### Dependence of the minimum direct gap of LiBr (rock salt) on biaxial strain in the (001) plane

At which biaxial strain in the (001) plane does LiBr (rock salt) attain a minimum direct gap of 4.783 eV, to within 0.007 eV? This was determined from PBE calculations performed with Quantum ESPRESSO 7.5. Calculations are available only at the following settings: -1, 0, +1 and +2 %.

The search started at -1 % with a result of 4.933 eV.
The first run used the extreme setting and returned a value that was too high. This left settings on a single side of it, of which +1 % was tried next. The result was 4.849 eV.
A straight line through the last two runs reaches the target at about +2.6 %. The nearest available setting, +2 %, gives 4.783 eV.
This lies within the tolerance of the target value, and the search therefore stops here.